In2Ag (I4/mcm): density against pressure

Which pressure brings the density of In2Ag (I4/mcm) to 8.99 g/cm³? We accept results within 0.05 g/cm³. Each run is done with UPET at the PET-OMAD-S level. The list of possible settings is fixed: 0, 1, 2 and 4 GPa. Runs at other settings are not possible.

We start at 0 GPa. The result is 8.59 g/cm³. The search stands at a value that is too low. It is known that pressure raises the density. Following that, the next setting is 1 GPa. It gives 8.73 g/cm³. A straight line through the last two runs reaches the target at about 2.9 GPa. The nearest available setting is 2 GPa, which gives 8.85 g/cm³. A linear estimate from the last two points puts the target near 3.2 GPa. We run 4 GPa, the closest setting. It gives 9.08 g/cm³. The search ends without a match. The target, 8.99 g/cm³, falls between the results for the neighbouring settings 2 GPa and 4 GPa. Both miss it by more than the tolerance. 4 GPa comes closest, at 9.08 g/cm³. Interpolating linearly gives about 3.2 GPa.

The runs above are summed up in the next table. Rows follow the order of the runs.

| pressure (GPa) | density (g/cm³) |
|---|---|
| 0 | 8.59 |
| 1 | 8.73 |
| 2 | 8.85 |
| 4 | 9.08 |